### Progress on adjusting biaxial strain in the (0001) plane to bring the volume per atom of Zr3N (R-3c) to a target value

The question for Zr3N (R-3c) is at which biaxial strain in the (0001) plane its volume per atom reaches 17.353 Å³, within 0.020 Å³. We answer it with PBEsol calculations in the unnamed code. The calculations can be done at -2.25, -1.5, -0.75 and 0 % and at no other settings.

At 0 %, the starting point, the result is 17.666 Å³. Our current value was too high. Physics helps here: stretching a crystal usually gives it more volume. That fixes the side of the next setting, -1.5 %, and the run there gave 17.360 Å³. That meets the target of 17.353 Å³ within the tolerance, which ends the search after two runs.